## Finding a target formation energy among crystals that contain tantalum

We calculate the formation energy of 14 crystals that contain tantalum one by one with r2SCAN+D3(BJ) in VASP until one lands within 0.0200 eV/atom of −0.6788 eV/atom. For each candidate, the mean nearest-neighbour distance is known from earlier calculations and appears in the following table.

```
candidate   structure  mean nearest-neighbour distance (Å)
TaAlSe2S2          Pm                                 2.45
ZrTaW2S8         Pmm2                                 2.43
TaSnS4           P3m1                                 2.51
TaSnS4           P2/m                                 2.48
TaSeS             R3m                                 2.51
ZrTaW2SeS7         Pm                                 2.44
Ta2ReSe4S2       P3m1                                 2.52
TaW3S8           Pmm2                                 2.41
TaW2SnS8         P3m1                                 2.46
TaSnS4          P-3m1                                 2.53
TaNbMo2S8          Pm                                 2.42
TaMoTe2Se2       P3m1                                 2.63
TaW3Te5Se3         Pm                                 2.64
Ta2SnSe4S2       P3m1                                 2.60
```

The choice draws on earlier results for crystals that contain tantalum: where the mean nearest-neighbour distance is larger, the formation energy is mostly higher as well.

Starting with TaW2SnS8, we obtain −0.7955 eV/atom.

The result falls short of the target. We move to a larger mean nearest-neighbour distance and take TaSnS4 (P3m1) (2.51 Å), which yields −0.8681 eV/atom.

Contrary to the guiding rule, TaSnS4 (P3m1) lands further from the target. The mean nearest-neighbour distance does not decide the outcome alone, and we go on. To raise the value, we pick a crystal with a larger mean nearest-neighbour distance, TaSnS4 (P-3m1) at 2.53 Å. It gives −0.7208 eV/atom.

That is too low, so the next candidate has a larger mean nearest-neighbour distance: TaMoTe2Se2, at 2.63 Å. It gives −0.5608 eV/atom.

That is too high, so the next candidate has a smaller mean nearest-neighbour distance: Ta2SnSe4S2, at 2.60 Å. It gives −0.6870 eV/atom.

That value meets the target, which identifies this crystal and ends the search.